Using tblite 0.8.0 with GFN1-xTB, we looked for the strain along [010] under uniaxial stress at which Si6GeSn (Pm) attains a volume per atom of 23.163 Å³, accepting results within 0.010 Å³. Runs are available at -0.75, 0, +0.75 and +1.5 % and at no other settings.

The first run, at 0 %, gives 23.247 Å³.

The value so far is too high. Since stretching a crystal usually gives it more volume, the next run moved to −0.75 %, which gave 23.169 Å³.

This is within the tolerance of the target value, so the search ends here after two runs.